Task for CaSn3 (Cu3Au type): tune the biaxial strain in the (110) plane until the density hits 5.942 g/cm³, within 0.020 g/cm³. All runs use r2SCAN in the unnamed code. The only settings we can calculate are -3, -1.5, 0, +1.5 and +3 %.

We begin with -3 %, which yields 6.371 g/cm³. The current value is too high. Because stretching a crystal usually lowers its density, the search continues with 0 % and gets 6.183 g/cm³.

We fit a straight line to the last two runs, which hits the target near +3.8 %. The run at +3 %, closest to that, gives 5.930 g/cm³. This is within the tolerance, so the search stops here.

Here are the runs from this entry, in the order they ran.

```
strain (%)	density (g/cm³)
-3	6.371
0	6.183
3	5.930
```